# Picking out one of the crystals of space group R3 by its formation energy

Our goal is a formation energy of -1.54 eV/atom, within 0.07 eV/atom, among 8 crystals of space group R3. We compute the formation energy of one candidate after another with revPBE in SIESTA 5.4.2.

Our starting point is the mean atomic mass of each candidate, listed below.

```
candidate   mean atomic mass (u)
ScGa3O6                     35.0
AlGa3O6                     33.2
AlGaIn2O6                   42.2
Ga3InO6                     42.0
Ni4Si3Ge                    49.0
Co3IrSi4                    60.2
NaLiTaNbO6                  40.0
Co4Si3Ge                    49.1
```

Among crystals of space group R3, a higher mean atomic mass mostly goes with a higher formation energy, according to earlier results. This guides our next pick.

1. We begin the search with ScGa3O6 and obtain -2.07 eV/atom.
2. We need a higher value, so we choose Ga3InO6, with a higher mean atomic mass of 42.0 u. Its result is -1.56 eV/atom.

The result lies within the tolerance of the target, which makes this the crystal we seek.